Search over biaxial strain in the (0001) plane for Ga3InSe2S2 (P3m1), target volume per atom 25.2 Å³ within 0.1 Å³, using PBE+D3(BJ) in VASP. Settings other than 0, +1, +2 and +3 % cannot be run.

Run 1, at +1 %, gives 24.5 Å³. So far the value is too low. It is known that stretching a crystal usually gives it more volume, so the next run uses +2 % and gives 24.9 Å³.

The last two points, joined by a straight line, give about +2.8 %. Closest available is +3 %, giving 25.2 Å³. This is within tolerance, and the search ends after three runs.

The runs are collected in the table below, earliest first.

| strain (%) | volume per atom (Å³) |
|---|---|
| 1 | 24.5 |
| 2 | 24.9 |
| 3 | 25.2 |